The task: find one of 12 films with (010) faces whose ionisation energy is 7.0 eV, within 0.2 eV. We calculate candidates one by one with HSE06@PBE in GPAW 26.7.0. PBEsol provides the relaxed structures. The calculations here start from them. The table below shows the band gap for each candidate, taken from earlier calculations.

```
candidate       crystal structure              film  band gap (eV)
SiGeO4(010)                    Pc            21.2 Å            4.9
MgZnO2(010)                Pmc2_1             5.6 Å            3.8
Zn2CdHgS4(010)                 Cm             7.9 Å            2.8
KIO3(010)                  P2_1/m             6.4 Å            5.4
Ga5As3P2(010)                  Cm             3.9 Å            2.3
Cd2SnO4(010)                 Pbam             5.0 Å            2.2
Si5Ge(010)                   Imm2  11.6 Å, H-capped            1.6
SnSiO4(010)                    Pc            10.7 Å            4.5
TaNO(010)                  P2_1/c             5.0 Å            1.7
SrCa3O4(010)                 C2/m             6.9 Å            3.5
RuTe2(010)                   Pnnm             6.4 Å            0.3
CsCNO(010)                   Pnma             9.6 Å            5.6
```

For films with (010) faces, earlier results link the two properties: when the band gap is larger, the ionisation energy is mostly higher. We choose candidates with this in mind. The search begins with TaNO(010), at an ionisation energy of 4.0 eV. We need a higher value, so we move to a larger band gap. SnSiO4(010) has 4.5 eV and gives 9.3 eV. The linear estimate gives a band gap of about 3.3 eV. Of the crystals left, SrCa3O4(010) lies nearest, at 3.5 eV. We get 4.8 eV. We draw a straight line through the last two points. It predicts the target near a band gap of 4.0 eV. The closest remaining candidate is MgZnO2(010) (3.8 eV). Its result is 6.9 eV. This crystal fits the target of 7.0 eV. We end the search here.